This section finds the pressure giving GeTe (R3m) a minimum optical phonon frequency of 74 cm⁻¹, within 1 cm⁻¹, using PBEsol calculations in VASP. The permitted settings are 0, 1.5, 3 and 6 GPa. No other values can be requested.

Starting value: 78 cm⁻¹ at 0 GPa. 1.5 GPa is run second. The first run used an extreme setting and gave too high a value, which leaves only settings on one side. The value for 1.5 GPa is 74 cm⁻¹. The result matches 74 cm⁻¹ within the tolerance. The search ends after two runs.